Finding the share of B replaced by Al at which B6O (R-3m) reaches a target lattice parameter a

For B6O (R-3m), which share of B replaced by Al brings the lattice parameter a to 7.2136 Å? We accept a result within 0.0500 Å. Calculations are done with r2SCAN, using VASP. Runs are possible only at 0, 16.7, 66.7, 83.3 and 100 %.

The first run is at 100 %. It gives 7.3708 Å.
The first run used the setting at one end of the range, and its value came out too high. Only settings on one side remain, so 83.3 % is next. It gives 7.1237 Å.
Result: no setting works. 83.3 % and 100 % sit next to each other and bracket 7.2136 Å. Neither is close enough. The nearest is 83.3 % at 7.1237 Å. Interpolating linearly between them gives about 89 %.